At what biaxial strain in the (001) plane does NiPdPt2Si4 (Pm) reach a mean nearest-neighbour distance of 2.3731 Å, within 0.0005 Å? I worked it out with PBEsol calculations in VASP. Runs are only possible at -1.5, -0.75, 0, +0.75 and +1.5 %, so I'll stick to those.

At -1.5 % the first calculation gives 2.3663 Å. At this point the value is too low. Since stretching a crystal usually moves its atoms apart, I moved to -0.75 %, which gave 2.3688 Å. Linearly, the last two runs point to about +0.54 %. I used +0.75 %, the nearest available setting, which comes out at 2.3732 Å. This is close enough to 2.3731 Å, so no further runs were needed.